Among 11 crystals of space group R-3m, the aim was to find one with a Fermi velocity of 5.638 ×10⁵ m/s within 0.100 ×10⁵ m/s. The Fermi velocity was calculated for one candidate at a time with PBEsol in GPAW 26.7.0. Before the properties were calculated, each structure had been relaxed at the PBE level.

The table below lists the mean atomic mass, known in advance for each candidate.

```
candidate  mean atomic mass (u)
TiMoC2                    41.96
AlCuTe2                   86.43
AlInTe2                   99.25
Cd2AsBr                   94.91
RuMo                      98.51
GaInTe2                  109.94
SnBi                     163.84
AuPd                     151.69
Cd2AsI                   106.66
HfTiGe2                   92.90
Cd2AsCl                   83.80
```

Earlier results for crystals of space group R-3m had shown a tendency for those with a higher mean atomic mass to have a higher Fermi velocity as well, and the search made use of this. The initial candidate, TiMoC2, gave a Fermi velocity of 5.129 ×10⁵ m/s. The next candidate, AlCuTe2, was chosen for its higher mean atomic mass of 86.43 u, because the previous value was too low. It gave 5.634 ×10⁵ m/s. This crystal met the requirement, and the search ended after two runs.